Which of 12 crystals that contain oxygen has a volume per atom of 11.2 Å³, within 0.2 Å³? We calculate the volume per atom one candidate at a time with SevenNet-0 in SevenNet.

The following table gives the known mean atomic mass for each candidate.

| candidate | structure | mean atomic mass (u) |
|---|---|---|
| TiO2 | I4_1/amd | 27 |
| Zn2CdO3 | P3m1 | 49 |
| Mg2ZrHfO6 | P4/mmm | 41 |
| Ti3VO8 | Cm | 27 |
| HfSi3O8 | P3m1 | 33 |
| NaHO | Cmcm | 13 |
| YV2GaO8 | I-4 | 32 |
| WO3 | P4/ncc | 58 |
| ZrSi3O8 | Immm | 25 |
| CdSnO2 | Pmn2_1 | 66 |
| HfCdO3 | C2/m | 68 |
| SrHfTi2O6 | Imm2 | 46 |

The search relies on earlier results for crystals that contain oxygen, in which a higher mean atomic mass mostly comes with a larger volume per atom.

First we calculate CdSnO2 and obtain 16.2 Å³. We are above the target and move to a lower mean atomic mass: YV2GaO8, at 32 u, yields 11.3 Å³. With this result the crystal matches 11.2 Å³, and the search stops after two runs.